# Finding the pressure that gives BeSe (zinc blende) a target Debye temperature

At which pressure does the Debye temperature of BeSe (zinc blende) reach 476.54 K, within 1.00 K? You answer this with PBEsol calculations in VASP 6.6.1. You can run the calculation only at 0, 4, 8 and 12 GPa.

Run one uses 8 GPa and returns 470.85 K. The result falls short of the target. A second run at 4 GPa shows the direction and gives 462.96 K. The last two runs, joined by a straight line, suggest about 10.9 GPa. The closest available choice is 12 GPa, and it yields 476.51 K. The value is within the tolerance, and the search ends after three runs.